# Si3Ge3N8 (P-6): setting the mean nearest-neighbour distance by share of Si replaced by Sn

This entry tracks a search over share of Si replaced by Sn for Si3Ge3N8 (P-6). The target is a mean nearest-neighbour distance of 1.835 Å within 0.007 Å, and each run uses PBEsol in the unnamed code. We can run at 0, 33.3, 66.7 and 100 %, with nothing in between.

First run at 0 %: 1.766 Å. With the starting run at the edge of the range and its value too low, all remaining candidates lie on one side. Result for 33.3 %: 1.799 Å.

From the last two runs, a linear estimate gives roughly 70 %. The closest setting that can be run is 66.7 %, and it yields 1.838 Å. This meets the tolerance. Search finished.